The aim is the pressure at which ZrO2 (fluorite) has a density of 6.39 g/cm³ (tolerance 0.01 g/cm³). Runs were done with PBEsol in VASP 6.6.1. Only 0, 3, 6, 9 and 12 GPa can be run, and nothing in between.

Starting at 0 GPa gives 6.29 g/cm³. The value so far is too low. Since pressure raises the density, the next setting to try is 6 GPa, which gives 6.43 g/cm³. From a linear estimate the target lies at about 4.3 GPa, so next is 3 GPa, the closest available. It gives 6.36 g/cm³. Neither 3 GPa nor 6 GPa gets within the tolerance, although the two are neighbours and their results enclose 6.39 g/cm³. Closest: 3 GPa (6.36 g/cm³). If the value varied linearly between them, the target would be reached at about 4.3 GPa.